# Strain along [11-20] under uniaxial stress as a means of setting the mean nearest-neighbour distance of ZnS (P6_3mc)

For ZnS (P6_3mc), the strain along [11-20] under uniaxial stress is sought that yields a mean nearest-neighbour distance of 2.3153 Å, with a tolerance of 0.0010 Å. Answers are obtained from PBEsol calculations carried out with GPAW 26.7.0. Calculations could be carried out only at -3, -1.5, 0, +1.5 and +3 %.

The first run, at 0 %, gives 2.3184 Å. The value obtained so far is too high. Since stretching a crystal usually moves its atoms apart, the next run used -3 %, which gave 2.3059 Å. Since the target is bracketed by the runs at -3 % and 0 %, an intermediate setting, -1.5 %, is chosen. It yields 2.3121 Å. The target of 2.3153 Å lies between the results for -1.5 % and 0 %, which are neighbouring settings, but neither result falls within the tolerance. The closer of the two is 0 %, at 2.3184 Å. Linear interpolation between them reaches the target at approximately -0.7 %.